A search of crystals that contain platinum for a given density

The task is to find, among 12 crystals that contain platinum, one with a density of 8.249 g/cm³ ± 0.300 g/cm³. Candidates are calculated one after another with PBEsol in GPAW. For every candidate, the mean atomic mass is known in advance:

| candidate | structure | mean atomic mass (u) |
|---|---|---|
| Al4Ni3Pt | P4/mmm | 59.9 |
| FeNiPdPt | P2/m | 104.0 |
| Pt4SiGe3 | Pm | 128.3 |
| MnFeCo5Pt | Pmmm | 75.1 |
| VPt | P4/mmm | 123.0 |
| Ni4PtSi5 | P4/mmm | 57.0 |
| PtRu | R-3m | 148.1 |
| LuTaZnPt | P4mm | 154.1 |
| PtSb2 | Pa-3 | 146.2 |
| Pt6SiGe3 | C2/m | 141.6 |
| PtPb2 | I4/mcm | 203.2 |
| Pt3TeSe4S | Cm | 117.9 |

In earlier results for crystals that contain platinum, those with a higher mean atomic mass mostly also had a higher density. This trend is used to decide which candidate to try next. We start with LuTaZnPt. Its density comes out as 14.378 g/cm³. The result lies above the target, which points to a lower mean atomic mass. The next candidate is Al4Ni3Pt, with 59.9 u, and it gives 8.000 g/cm³. This crystal is the one that was looked for, so the search ends here.